Screening crystals that contain antimony for effective electron mass

Among 15 crystals that contain antimony, one with an effective electron mass of 0.45 mₑ, to within 0.03 mₑ, is sought. Each candidate is calculated in turn with r2SCAN in the unnamed code.

The table lists the band gap of each candidate from earlier calculations.

```
candidate,band gap (eV)
SrBiSbO6 (P312),2.3
AlGa2SbP2 (Imm2),1.1
K2TaSbO6 (Fm-3m),3.4
Na6BiSb (P-6m2),0.6
AlGaSbAs (Cm),0.7
Ga2In2SbP3 (Cmm2),0.4
RbSbF6 (R-3),6.3
LaSbO4 (Pbcn),3.9
Ga3SbAsP (Imm2),0.7
Li2YSbTeSe3 (Pm),1.3
Ga4SbAsP2 (Amm2),0.5
AlGaIn2Sb3As (Cm),0.4
KSbO3 (R-3),3.6
LuY3Ni4Sb4 (P-43m),0.4
Al3In3SbAs3P2 (P31m),1.2
```

Earlier results for crystals that contain antimony show that those with a larger band gap mostly have a larger effective electron mass. This trend guided the choice of candidates. The search starts with AlGaIn2Sb3As, which gives 0.04 mₑ. This is too low, so a crystal with a larger band gap is next: K2TaSbO6, at 3.4 eV. It gives 0.36 mₑ. A linear estimate from the last two results gives a band gap of about 4.2 eV. Of the remaining candidates, LaSbO4 (3.9 eV) is closest. It yields 0.55 mₑ. A straight line through the last two results puts the target at a band gap of about 3.6 eV. KSbO3 comes nearest among those left, at 3.6 eV, and gives 0.45 mₑ. After four runs, KSbO3 gives 0.45 mₑ, which meets the target of 0.45 mₑ.